# Selecting from crystals of space group P4mm by density

Which of the 9 crystals of space group P4mm reaches a density of 9.0 g/cm³, within 0.2 g/cm³, follows from calculations with PBEsol in VASP 6.6.1, run for one candidate at a time. The table below gives the known mean atomic mass for all candidates.

```
candidate      mean atomic mass (u)
Ga4NiCu4Ir                    78.40
LaScCu2Te2O2                  74.77
LaCeCo2Si2                    75.51
AlGaCu2Rh2Ru2                 78.97
CoPtSiGe                      88.68
Ni3Pd2Pt3                    121.77
VBiO3                         61.58
Fe2CoPd                       69.26
K3TaNb2O9                     41.87
```

Among crystals of space group P4mm, a higher mean atomic mass mostly goes with a higher density, according to earlier results. The search uses this to choose candidates. The first result, for Ga4NiCu4Ir, is 10.2 g/cm³. The result exceeds the target. The search moves to a lower mean atomic mass and takes LaScCu2Te2O2 (74.77 u), which gives 6.9 g/cm³. The value is too low, so LaCeCo2Si2, with a higher mean atomic mass of 75.51 u, comes next and gives 6.9 g/cm³. The search ends without a match. The results so far and the rule that guides the search place the wanted crystal at a mean atomic mass between 75.51 u and 78.40 u, but no untried candidate falls in that range. The closest result belongs to Ga4NiCu4Ir, at 10.2 g/cm³.